**Which biaxial strain in the (001) plane gives Si3GeO8 (C2) the wanted density**

Question: at which biaxial strain in the (001) plane does the density of Si3GeO8 (C2) reach 2.903 g/cm³, within 0.006 g/cm³? Calculations with SevenNet-0+D3(BJ) in SevenNet answer it. Runs are available only at -2.25, -1.5, -0.75 and 0 %.

Starting at 0 % gives 2.817 g/cm³.
Current value: too low. It is known that stretching a crystal usually lowers its density. That points to -1.5 %, which gives 2.900 g/cm³.
This is within the tolerance. The search ends.